For a set of 11 crystals that contain gallium, the task is to find one with a volume per atom of 24.062 Å³, within 0.500 Å³. Candidates are calculated one by one with PBE in VASP 6.6.1.

Below, the table lists the mean atomic mass of each candidate, which is already known.

| candidate | structure | mean atomic mass (u) |
|---|---|---|
| Al5GaP6 | Cm | 32.5 |
| Al2Ga3Sb3AsP | Cm | 73.4 |
| GaCuO2 | Pna2_1 | 41.3 |
| Sc4GaIn | P-6m2 | 60.7 |
| GaMo3 | Pm-3n | 89.4 |
| Sc2Ga3InN6 | Cm | 41.5 |
| CsGaSO | Pmm2 | 62.7 |
| Al5Ga3N8 | P-4 | 28.5 |
| Al3Ga5As8 | P3m1 | 64.3 |
| AlGa7N8 | F-43m | 39.2 |
| GaPb3PO7 | P6_3mc | 69.5 |

The choice was guided by earlier results for crystals that contain gallium, among which those with a higher mean atomic mass mostly also have a larger volume per atom. The first calculation, for Sc4GaIn, gives 21.978 Å³. The value lies below the target. The next candidate, Al3Ga5As8, has a higher mean atomic mass of 64.3 u and gives 23.660 Å³. This crystal meets the target within the tolerance, which ended the search after two runs.